Search among crystals of space group P-4m2 for a given minimum optical phonon frequency

The aim was to find which of 9 crystals of space group P-4m2 had a minimum optical phonon frequency of 133.2 cm⁻¹, within 4.0 cm⁻¹. The minimum optical phonon frequency was calculated with PET-OMAD-S in UPET, one candidate at a time.

The following table gives the bulk modulus of the candidates, as found in earlier calculations.

```
candidate    bulk modulus (GPa)
GaInN2                    152.2
In3AgAs2Se2                52.4
Al3InSb4                   48.7
AlBP2                     111.3
MgHgSe2                    47.5
Si2GeSn                    65.8
Ge6SnPb5                   41.7
Na2InCuP2                  44.3
GaInP2                     70.7
```

For crystals of space group P-4m2, earlier results showed that the minimum optical phonon frequency was mostly higher where the bulk modulus was higher. The search made use of this.

MgHgSe2 was calculated first and gave 32.9 cm⁻¹. A result that low called for a higher bulk modulus. The next candidate, AlBP2, with a bulk modulus of 111.3 GPa, gave 168.3 cm⁻¹. This was too high, so a crystal with a lower bulk modulus came next: GaInP2, with 70.7 GPa. It gave 71.2 cm⁻¹. The search was stopped at this point. Judged by the results and by the rule behind the search, the crystal sought should have had a bulk modulus from 70.7 GPa to 111.3 GPa. None of the untried candidates lay within these bounds. The closest value recorded, 168.3 cm⁻¹, belonged to AlBP2.